Finding the biaxial strain in the (0001) plane at which SrSnB2O6 (R-3) reaches a target density

The task is to tune the biaxial strain in the (0001) plane for SrSnB2O6 (R-3) until its density is 4.43 g/cm³, give or take 0.01 g/cm³. Each run is a PET-MAD-S 1.6 calculation in UPET. The setting is limited to a fixed set. It can take 0, +1, +2 and +3 %, and nothing in between.

First run: 0 %. Result: 4.52 g/cm³. The current result is too high. We know that stretching a crystal usually lowers its density. So we move to +2 %. The result there is 4.46 g/cm³.

A straight line through the last two runs reaches the target at about +3.0 %. The nearest available setting is +3 %. It gives 4.43 g/cm³. Close enough. The search stops after three runs.